Runs with PBEsol in VASP were used to locate the share of Pd replaced by Cu at which the transverse speed of sound of Pd (fcc) equals 2.06 km/s to within 0.02 km/s. The set of possible settings is fixed: 0, 25, 75 and 100 %.

A first calculation at 100 % returns 2.52 km/s. The first result, taken at the outermost setting, exceeded the target. The search can only move one way from there, so 25 % followed, giving 2.31 km/s. Still short of the target, though moving the right way. A run further on at 0 % gives 2.05 km/s. The value is acceptably close to 2.06 km/s, so no further runs are needed. Interpolated, the exact target of 2.06 km/s corresponds to about 1.0 %.